At which biaxial strain in the (001) plane does the minimum direct gap of KInP2S7 (C2) come to 3.08 eV, within 0.01 eV? I tried to answer this with HSE06@PBE calculations in GPAW. The atomic positions and cells had been relaxed with PBEsol before I ran these calculations. The settings available to me were limited to -2.25, -1.5, -0.75 and 0 %.

At 0 %, the result is 3.12 eV.

At the edge of the available range, the first setting gives a value above the target. The search is thus restricted to one side. Setting −0.75 % is tried next and yields 3.11 eV.

I moved the right way but fell short, so next came −2.25 %, which gives 2.99 eV.

The target lies between the results at −2.25 % and −0.75 %, so I tried −1.5 %, which lies between them. It gives 3.08 eV.

This falls within the tolerance, and I stopped there.